### Finding the pressure that gives TiSi2C3 (P3m1) the wanted density

For TiSi2C3 (P3m1) we search for the pressure that gives a density of 3.915 g/cm³ within 0.020 g/cm³. Each run is a PBEsol calculation in Quantum ESPRESSO 7.5. The setup allows runs at 0, 5, 10, 15 and 20 GPa and at nothing in between.

Starting point: 5 GPa, which gives 3.731 g/cm³.

The current result is too low. It helps to recall that pressure raises the density. Following that, we moved to 10 GPa, with a result of 3.823 g/cm³.

Fitting a straight line to the last two runs gives an estimate of about 15.0 GPa. We take 15 GPa, as close as we can get, and obtain 3.912 g/cm³.

This is within the tolerance, and the search is complete after three runs.